Runs with PBE in VASP 6.6.1 are used to find the biaxial strain in the (001) plane at which Nb8AsP7 (C2) reaches a density of 6.71 g/cm³. A deviation of up to 0.01 g/cm³ is accepted. We can run at -0.75, 0, +0.75 and +1.5 %. No other settings are possible.

A run at 0 % comes first. It gives 6.64 g/cm³. The value so far is too low. We know that stretching a crystal usually lowers its density. This points to -0.75 % as the next setting. It gives 6.72 g/cm³. The result lies within the tolerance. No further runs are needed.